## Which of the crystals of space group Cmm2 has the target transverse speed of sound?

Among 11 crystals of space group Cmm2, we want one whose transverse speed of sound comes to 2.650 km/s, within 0.070 km/s. Calculations run one candidate at a time with MACE-MPA-0 in MACE.

From earlier calculations, the mean nearest-neighbour distance is already known for every candidate:

```
candidate    mean nearest-neighbour distance (Å)
Ga2In2AsP3                                  2.47
AlIn3Sb2As2                                 2.63
MgZn3Se2S2                                  2.42
Zr2HfSiO8                                   1.94
Ba2CaTi3O9                                  2.05
Al2In2AsP3                                  2.45
Si5Sn2C                                     2.20
MnCoF4                                      2.11
Hf2VRuO8                                    2.00
Hf2SiSnO8                                   1.93
TaAu3Te2S2                                  2.50
```

Past results for crystals of space group Cmm2 point the way: a larger mean nearest-neighbour distance has mostly come with a lower transverse speed of sound, and the choice follows from that.

Our first calculation is for Zr2HfSiO8 and gives 4.097 km/s. Being too high, this points towards a larger mean nearest-neighbour distance. The candidate Al2In2AsP3, with a mean nearest-neighbour distance of 2.45 Å, gives 3.018 km/s. Following a straight line through the two latest results, we aim for a mean nearest-neighbour distance of about 2.62 Å. That points to AlIn3Sb2As2 (2.63 Å), which gives 1.987 km/s. A linear estimate based on the last two results gives a mean nearest-neighbour distance of roughly 2.51 Å. Among those left, TaAu3Te2S2 is closest at 2.50 Å. Its result is 1.101 km/s. This time the rule of thumb did not hold: TaAu3Te2S2 took us further from the target. So the mean nearest-neighbour distance is not all that matters here. The search goes on. Since the result is too low, the next candidate has a smaller mean nearest-neighbour distance. For Ga2In2AsP3 (2.47 Å), we obtain 2.675 km/s. That meets the target: Ga2In2AsP3 gives 2.675 km/s, close enough to 2.650 km/s. This took five runs.